This part of the data set records a search for the biaxial strain in the (100) plane that brings the volume per atom of TiMoH (Cm) to 11.30 Å³, to within 0.02 Å³, using calculations with MACE-MPA-0 in MACE. Runs can be carried out at -2.4, -1.6, -0.8 and 0 % and at no other settings.

Starting at -0.8 %, the value obtained is 11.52 Å³. The value so far was too high, and since stretching a crystal usually gives it more volume, the search moved to -1.6 %, which gave 11.42 Å³.

A straight line through the last two runs reaches the target at about -2.56 %. The nearest available setting is -2.4 %, and the run there gives 11.31 Å³. The target is reached at -2.4 %, with 11.31 Å³. This took three runs in all.

For reference, the following table gives each of these runs in the sequence in which they were performed.

| strain (%) | volume per atom (Å³) |
|---|---|
| -0.8 | 11.52 |
| -1.6 | 11.42 |
| -2.4 | 11.31 |